## A search among crystals of two elements for a given band gap

To identify which of 13 crystals of two elements has a band gap of 4.555 eV, within 0.100 eV, candidates are calculated singly with HSE06 in VASP.

Earlier calculations give the following values of mean nearest-neighbour distance for the candidates.

| candidate | mean nearest-neighbour distance (Å) |
|---|---|
| CdO (P6_3/mmc) | 2.237 |
| Hf3Pt (Pm-3n) | 2.762 |
| Ga2O3 (R-3c) | 1.926 |
| Pt2Si (antifluorite) | 2.461 |
| TiPt (CsCl type) | 2.734 |
| Be2Ge (antifluorite) | 2.319 |
| LaN (rock salt) | 2.642 |
| SnO2 (P4_2/nmc) | 2.010 |
| GeSn2 (fluorite) | 3.000 |
| HgS (wurtzite) | 2.565 |
| InSb (zinc blende) | 2.833 |
| InAs (zinc blende) | 2.643 |
| ZnTe (rock salt) | 2.868 |

The choice of candidates follows a trend seen in earlier results for crystals of two elements, where a larger mean nearest-neighbour distance mostly goes with a smaller band gap.

Candidate 1 is ZnTe, and the result is 0.000 eV. Since the value falls short of the target, a crystal with a smaller mean nearest-neighbour distance is chosen next. This is Ga2O3, at 1.926 Å, which gives 4.608 eV. The search ends here, since this crystal meets the target within the tolerance.